Goal: find the strain along [001] under uniaxial stress at which the density of Ta3W3N4 (P4mm) is 16.13 g/cm³, give or take 0.01 g/cm³. The calculations are done with r2SCAN in VASP. Only a fixed set of settings is available for runs, namely 0, +0.75, +1.5 and +2.25 %.

The first result, at 0 %, is 16.34 g/cm³. We know that stretching a crystal usually lowers its density. With the current value too high, that points toward +1.5 %, which comes out at 16.20 g/cm³. Drawing a straight line through the last two results puts the target near +2.25 %. We run the closest setting, +2.25 %, and get 16.13 g/cm³. This falls inside the tolerance, so the search is finished.